## Search over share of Ge replaced by Sn for a prescribed electron affinity of GeC (single layer)

This section describes a search for the share of Ge replaced by Sn at which the calculated electron affinity of GeC (single layer) equals 2.747 eV within 0.030 eV. All runs used PBE+D3(BJ) as implemented in VASP. Runs are available at 0, 25, 50, 75 and 100 % and at no other settings.

We began at 100 %, which yields 3.605 eV. Since the first run was made at an extreme setting and the value obtained was too high, the remaining settings all lie on one side. Of these, 75 % is the next, and it gives 3.454 eV. The last step went in the right direction but not far enough, so the next run was made further on, at 50 %. It gives 3.165 eV. The last two values, joined by a straight line, point to about 14 %. Since 25 % is the closest available setting, it was used next and gives 2.813 eV. The previous step fell short of the target while moving the right way. The next setting, 0 %, gives 2.743 eV. This lies within the tolerance, and the search ends here.